**Locating the strain along the line at right angles to a shortest lattice vector under uniaxial stress at which WMoS4 (single layer) reaches a target band gap**

Calculations with PBE in Quantum ESPRESSO 7.5 determine the strain along the line at right angles to a shortest lattice vector under uniaxial stress at which WMoS4 (single layer) has a band gap of 1.644 eV, to within 0.020 eV. Geometry relaxation was done separately, with PBEsol. The available settings are limited to 0, +1.5, +3 and +6 %.

First run, at +6 %: 1.370 eV. The first run used the setting at one end of the range, and its value came out too low. That leaves only the settings on one side, so +3 % is tried next. It gives 1.646 eV. The result lies within tolerance. Total: two runs.